## The Debye temperature across crystals that contain bismuth and the choice of a candidate

Which of 11 crystals that contain bismuth has a Debye temperature of 306.53 K, to within 10.00 K? To answer this, the Debye temperature is calculated candidate by candidate with r2SCAN, using VASP. The table below gives, for each candidate, the mean nearest-neighbour distance obtained in earlier calculations.

```
candidate,mean nearest-neighbour distance (Å)
NaLaBiI (P4/mmm),3.2766
Be6BiAsP2 (Fmm2),2.2662
InNiBi (half-Heusler),2.7645
LuNiBi (half-Heusler),2.7545
Bi2SeO2 (I4/mmm),2.5164
BaMg2Bi2 (P-3m1),3.0778
CaMg2Bi2 (P-3m1),2.9960
SrMg2Bi2 (P-3m1),3.0471
KMgBiH6 (P3m1),1.9139
RbBiO3 (cubic perovskite),2.3103
GaBiSO6 (P312),1.7908
```

Among crystals that contain bismuth, a larger mean nearest-neighbour distance has in earlier results mostly gone together with a lower Debye temperature. The search uses this to decide which candidate to try.

1. As the first candidate we take NaLaBiI. Its Debye temperature comes out at 187.53 K.
2. This is too low, so the next candidate should have a smaller mean nearest-neighbour distance. We choose InNiBi, whose mean nearest-neighbour distance is 2.7645 Å, and obtain 206.09 K.
3. Since the result lies below the target, we turn to a crystal with a smaller mean nearest-neighbour distance, namely RbBiO3 at 2.3103 Å. It gives 435.32 K.
4. By a straight line through the last two results, the target lies near a mean nearest-neighbour distance of 2.5655 Å. Bi2SeO2 comes closest among the rest (2.5164 Å) and gives 212.73 K.

In total, four runs were carried out, and the search ends without locating the wanted crystal. From the trend in the results and the guiding rule, its mean nearest-neighbour distance ought to lie between 2.3103 Å and 2.5164 Å, but the remaining candidates all fall outside this window. The nearest value found belongs to Bi2SeO2 and amounts to 212.73 K.